Using GPAW with PBEsol+SOC, the effective hole mass was computed candidate by candidate to find which of 10 crystals that contain selenium comes to 0.7 mₑ within 0.1 mₑ. For every crystal, the structure entering these calculations had first been relaxed with PBEsol. The band gap of each candidate, known from earlier calculations, is listed in the following table.

| candidate | structure | band gap (eV) |
|---|---|---|
| GeSe2 | I-42d | 1.29 |
| MgSe | rock salt | 1.63 |
| MgScSe2I | I-4m2 | 1.62 |
| MgCd3Se2S2 | Cmm2 | 1.09 |
| Mg2SeS | P3m1 | 2.62 |
| Cd2SeS | P3m1 | 0.54 |
| ZnCd3Se2S2 | Cmm2 | 0.75 |
| Zn2SeS | P3m1 | 1.34 |
| Na2Se | antifluorite | 1.90 |
| BaSe | rock salt | 1.64 |

In earlier results for crystals that contain selenium, a larger band gap usually came with a larger effective hole mass. Candidates were selected with this in mind. First in line is GeSe2, yielding 0.4 mₑ. Below target. Next is Na2Se, chosen for its larger band gap (1.90 eV), with the result 0.7 mₑ. At 0.7 mₑ, Na2Se meets the target, which completes the search after two runs.